To find which of 15 crystals that contain copper reaches a bulk modulus of 58 GPa (within 7 GPa), I ran PET-OMAD-S in UPET on one candidate after another.

From earlier calculations I already had the formation energy of each candidate:

```
candidate            formation energy (eV/atom)
AlGaCu6 (Pmm2)                            −0.17
Mg3Cu3As4 (P-43m)                         −0.13
Al6CuRu5 (Cmmm)                           −0.63
NaSc2CuTe4 (P4/mmm)                       −0.78
CuAg2Sn (Pmm2)                             0.01
Al2Cu (I4/mmm)                            −0.11
Zn2Al5Cu3 (Cm)                            −0.08
ZrTaCu2 (P-6m2)                            0.23
TaCuRu2 (Heusler)                         −0.09
LuInCu2 (Heusler)                         −0.29
Nb2CuRu (P4/mmm)                           0.00
CuIr (CsCl type)                           0.31
CuAg2PS4 (I-4)                            −0.24
Cu4ICl3 (P-43m)                           −0.35
MgZnCu2 (Heusler)                         −0.09
```

Earlier results for crystals that contain copper suggest that the bulk modulus is mostly higher when the formation energy is higher. That guided my choice.

The first candidate is Nb2CuRu, and its bulk modulus comes out as 183 GPa. This is too high, so a crystal with a lower formation energy is next: Al6CuRu5, with −0.63 eV/atom. It gives 186 GPa. That result for Al6CuRu5 goes against the trend, so the formation energy alone doesn't decide it. I continued from this point. Since the value is too high, the next choice is NaSc2CuTe4, whose formation energy is lower at −0.78 eV/atom. The result is 56 GPa. So this crystal is the answer, after three runs.